Our task is to find the share of Co replaced by Ni at which CoCu2Ag (P3m1) has a lattice parameter c of 8.4984 Å, within 0.0030 Å. Calculations with r2SCAN, run in the unnamed plane-wave code, will answer it. Only the settings 0, 25, 50, 75 and 100 % are open to calculation, and no values in between can be tried.

Starting at 50 %, we find 8.5717 Å.

Too high, then. One point says nothing about direction, so we add a run at 25 % and obtain 8.6263 Å.

A straight line through the last two runs reaches the target at about 84 %. The nearest setting available is 75 %, which gives 8.4997 Å.

This is within the tolerance, and the search ends here after three runs.